Our question is which of 11 crystals that contain selenium has a density of 4.534 g/cm³, allowing a tolerance of 0.100 g/cm³. We calculate the density with PET-OMat-S in UPET 0.3.1, one candidate after another.

For each candidate the mean atomic mass is known in advance, as the following table shows.

| candidate | structure | mean atomic mass (u) |
|---|---|---|
| ZnBePbSe3 | P3m1 | 86.42 |
| FeSe2 | Pa-3 | 71.26 |
| Zn4PbSe5 | R3m | 86.36 |
| Be3PbSe2S2 | R3m | 57.04 |
| Zn2Cd2TeSe3 | Fmm2 | 90.01 |
| Sc2FeSe4 | spinel | 65.95 |
| Mg3SeS2 | I-4m2 | 36.00 |
| HfVSe4 | Cmmm | 90.89 |
| SnPb3TeSe2S | Fmmm | 132.24 |
| AgAsSe2 | P4/mmm | 85.18 |
| LiPSe2 | P4/mmm | 48.96 |

We can let earlier results guide the search. Among crystals that contain selenium, those with a higher mean atomic mass have mostly also shown a higher density.

To get started, we calculate AgAsSe2 and obtain 6.599 g/cm³.

To bring the value down toward the target, we pick a crystal with a lower mean atomic mass, namely LiPSe2 with 48.96 u. It yields 4.472 g/cm³.

The calculation for LiPSe2 gives 4.472 g/cm³, which meets the target of 4.534 g/cm³. The search took two runs.